### Finding the biaxial strain in its plane that gives CrBrO (single layer) the wanted electron affinity

At what biaxial strain in its plane does CrBrO (single layer) reach an electron affinity of 4.624 eV, within 0.020 eV? To find out, I run calculations with optB86b-vdW in VASP. Before these calculations, all structures were relaxed with PBEsol. The calculations can be set up at -3, -1.5, 0, +1.5 and +3 %, and at no other settings.

Starting at -3 %, the calculation gives 4.520 eV. The starting point was the extreme setting, and the value it produced was too low. Because no setting lies further out, the remaining candidates are all on one side. Running -1.5 % gives 4.636 eV. This meets the target of 4.624 eV within the tolerance, which ends the search.